# Reaching a target maximum zone-centre phonon frequency without LO shift in AlN (wurtzite) by adjusting the biaxial strain in the (0001) plane

We seek the biaxial strain in the (0001) plane at which AlN (wurtzite) has a maximum zone-centre phonon frequency without LO shift of 711 cm⁻¹, to within 1 cm⁻¹. The answer comes from PBEsol calculations run in VASP. No settings other than -0.5, 0, +0.5 and +1 % can be run.

At 0 %, the first calculation gives 715 cm⁻¹. Since the value is too high and one run gives no trend, a further run follows at +0.5 %. It gives 711 cm⁻¹. With 711 cm⁻¹ at +0.5 %, the target is met. The search ended after two runs.